This search targets a maximum zone-centre phonon frequency without LO shift of 296 cm⁻¹, within 10 cm⁻¹, among 11 crystals of space group R3m. Each candidate is calculated separately with SevenNet-0 in SevenNet 0.13.0.

For each candidate, the mean nearest-neighbour distance is known from earlier calculations and is listed below.

```
candidate,mean nearest-neighbour distance (Å)
AlGa4As4N,2.324
BaSrZr2O6,2.238
In4Sb2AsP,2.691
Ga2In5As6P,2.580
Al2In2BiAs3,2.587
In2SbP,2.653
GaBSb2,2.385
Ga2In3As2P3,2.528
CdPbSeS,2.869
Sc2O3,2.071
Nb2MnCoSb2,2.570
```

Guided by earlier results for crystals of space group R3m, in which the maximum zone-centre phonon frequency without LO shift is mostly lower where the mean nearest-neighbour distance is larger, the search proceeds accordingly.

The search begins with BaSrZr2O6. Its calculated maximum zone-centre phonon frequency without LO shift is 799 cm⁻¹.

Since the value lies above the target, we choose CdPbSeS, a crystal with a larger mean nearest-neighbour distance (2.869 Å). It returns 207 cm⁻¹.

A straight line through the last two results puts the target at a mean nearest-neighbour distance of about 2.774 Å. Of the remaining candidates, In4Sb2AsP comes nearest (2.691 Å) and gives 281 cm⁻¹.

From a straight line through the latest two points, the target corresponds to a mean nearest-neighbour distance of about 2.655 Å. We calculate In2SbP (2.653 Å), the closest match, and obtain 279 cm⁻¹.

In2SbP departs from the rule of thumb, as its result lies further from the target. Factors beyond mean nearest-neighbour distance play a role. To raise the result, the search moves to a smaller mean nearest-neighbour distance with Al2In2BiAs3 (2.587 Å), which gives 288 cm⁻¹.

The search concludes with this crystal, which matches the target.